### TiCo2Sn (Heusler): finding the share of Co replaced by Ni that gives the wanted density of states near the Fermi level

I want to know at which share of Co replaced by Ni the density of states near the Fermi level of TiCo2Sn (Heusler) reaches 0.73 states/eV per atom, within 0.01 states/eV per atom. I answer this with PBEsol calculations in VASP. The available runs cover 0, 6.25, 12.5 and 25 % and nothing in between.

My first calculation is at 12.5 %. It gives 0.63 states/eV per atom. The result lies below the target. I do not yet know which way to go, so I try 6.25 %, which gives 0.62 states/eV per atom. Since the last step took the value away from the target, I go to 25 % instead. It gives 0.73 states/eV per atom. That is close enough, so no further runs were needed.

Below is the full set of runs mentioned above, from first to last.

| share replaced (%) | DOS within 0.4 eV of the Fermi level (states/eV per atom) |
|---|---|
| 12.5 | 0.63 |
| 6.25 | 0.62 |
| 25 | 0.73 |